Among 12 crystals that contain nickel, we search for one with a longitudinal speed of sound of 4.8 km/s within 0.1 km/s, calculating each candidate separately with PET-OMat-S in UPET 0.3.1. For each candidate, the volume per atom was already available from earlier calculations:

| candidate | structure | volume per atom (Å³) |
|---|---|---|
| CoNiAu2Sn4 | P2/m | 19.990 |
| MnCo2Ni4Pt | Pmm2 | 11.691 |
| NiCuSnBi | P3m1 | 19.484 |
| FeCo2NiB2 | Fmm2 | 8.791 |
| FeCo3Ni2 | P3m1 | 10.854 |
| K2NiAs2 | Cmcm | 27.231 |
| Fe4Ni2PdPt | Pmm2 | 12.614 |
| MnNi2Sb | P4_2/mmc | 14.385 |
| InCo2Ni | I4/mmm | 13.119 |
| Ni6SiGe2 | P-6 | 11.677 |
| CoNi2Pt | R-3m | 12.317 |
| Ni3Pd2PtRu2 | Pmm2 | 13.350 |

The choice was guided by earlier results for crystals that contain nickel, among which those with a larger volume per atom mostly have a lower longitudinal speed of sound. Starting with FeCo3Ni2, the calculated longitudinal speed of sound is 5.4 km/s. Too high, so a crystal with a larger volume per atom is tried: MnNi2Sb, at 14.385 Å³, which gives 4.4 km/s. A linear estimate from the last two results points to a volume per atom of about 12.973 Å³. The closest remaining candidate is InCo2Ni, with 13.119 Å³, which gives 4.8 km/s. The search stopped here, since this crystal gives the required value within the tolerance.